We search for the biaxial strain in the (0001) plane that brings the volume per atom of ZrTi2Ta2VC6 (P3m1) to 10.255 Å³ ± 0.020 Å³, using PBEsol in VASP. Only -3, -2, -1 and 0 % can be used as settings for the runs.

The search begins at −1 %, with a result of 10.398 Å³.

Because stretching a crystal usually gives it more volume, a value that is too high points to −2 % as the next setting. That run gives 10.254 Å³.

This meets the target: at −2 % the value is 10.254 Å³, after two runs.

The interpolated setting for exactly 10.255 Å³ is about −1.99 %.